Tuning the minimum direct gap of Ga5As2P3 (C2) through the biaxial strain in the (010) plane

This page records a search for the biaxial strain in the (010) plane that gives Ga5As2P3 (C2) a minimum direct gap of 1.23 eV, within 0.01 eV. All runs were made with LDA in GPAW. Prior to these calculations, the structures were relaxed with r2SCAN. Runs may be carried out at -3, -2, -1 and 0 %, and at no other settings.

A first run at -3 % gives 1.28 eV. Too high a value was returned by the first run, made at an extreme setting. This left settings on a single side, of which -2 % was taken next. It gave 1.23 eV. The target of 1.23 eV is reached within the tolerance. No further settings were tried.